The task is to find which of 9 crystals that contain iodine has a maximum zone-centre phonon frequency without LO shift of 172.0 cm⁻¹, to within 7.0 cm⁻¹. The maximum zone-centre phonon frequency without LO shift is calculated for one candidate at a time with PBEsol in GPAW. For guidance, the mean atomic mass of each candidate, already known, is tabulated below.

\begin{tabular}{lrr}
\hline
candidate & structure & mean atomic mass (u) \\
\hline
MgZnPI & P3m1 & 62 \\
RbSr2AsI2 & P-6m2 & 98 \\
NaI & rock salt & 75 \\
CsSrI3 & cubic perovskite & 120 \\
RbAgI2 & P-3m1 & 112 \\
RbLi2BiI6 & Fm-3m & 107 \\
Cd2PI & R3m & 96 \\
CsRbTeI6 & F-43m & 123 \\
KTlI2 & P-3m1 & 124 \\
\hline
\end{tabular}

Earlier results for crystals that contain iodine show that those with a higher mean atomic mass mostly have a lower maximum zone-centre phonon frequency without LO shift. This guides the choice of candidates.

First candidate: CsRbTeI6, giving a maximum zone-centre phonon frequency without LO shift of 164.0 cm⁻¹.

Next comes CsSrI3, chosen for its lower mean atomic mass of 120 u because the last result was too low, and it yields 146.4 cm⁻¹.

The result for CsSrI3 does not follow the trend with mean atomic mass, so the mean atomic mass is clearly not all that counts. Next comes RbLi2BiI6, chosen for its lower mean atomic mass of 107 u because the last result was too low, and it yields 129.9 cm⁻¹.

RbLi2BiI6 departs from the rule of thumb, its result lying further from the target, so the mean atomic mass alone is an imperfect guide. Next comes RbSr2AsI2, chosen for its lower mean atomic mass of 98 u because the last result was too low, and it yields 169.3 cm⁻¹.

That identifies the crystal sought. The search is complete after four runs.